### Selecting from crystals that contain palladium by mean nearest-neighbour distance

Among 12 crystals that contain palladium, a crystal with a mean nearest-neighbour distance of 2.15 Å, within 0.03 Å, is sought. Candidates are calculated one after another with PBEsol, using the unnamed code. The candidates are listed below together with their mean atomic mass, which is known in advance.

```
candidate,structure,mean atomic mass (u)
AuPdSiSb,P3m1,113
In3AuPd4,P-6m2,121
PdSi4,Ccce,44
PdPtGe2,Pmn2_1,112
NiPdSn2,P-3m1,101
Cu3Pd3Sn2,R3m,93
PdSnH6,R-3,29
Ba6Pd5O15,R32,61
Pd3Pt3SiGe2,Pm,120
SrPdAs,P6_3/mmc,90
Fe2Ni4PdIr,Pmmm,81
AuPd,WC type,152
```

Earlier results show a trend for crystals that contain palladium: those with a higher mean atomic mass mostly have a larger mean nearest-neighbour distance. Candidates are chosen with this in mind. The first crystal taken up is PdPtGe2, and its mean nearest-neighbour distance is found to be 2.48 Å. The result lies above the target. Moving to a lower mean atomic mass, the next candidate is Fe2Ni4PdIr (81 u), which gives 2.49 Å. The result for Fe2Ni4PdIr departs from the expected trend and lies further from the target. This indicates that the mean atomic mass alone does not govern the outcome. The search proceeds nonetheless. As the value is too high, a candidate with a lower mean atomic mass is selected, namely PdSnH6, with 29 u. Its result is 1.70 Å. A linear estimate through the last two points indicates a mean atomic mass of about 59 u for the target. The remaining candidate nearest to this is Ba6Pd5O15, at 61 u, which gives 2.14 Å. This lies within the tolerance, and the crystal is accordingly the one being looked for.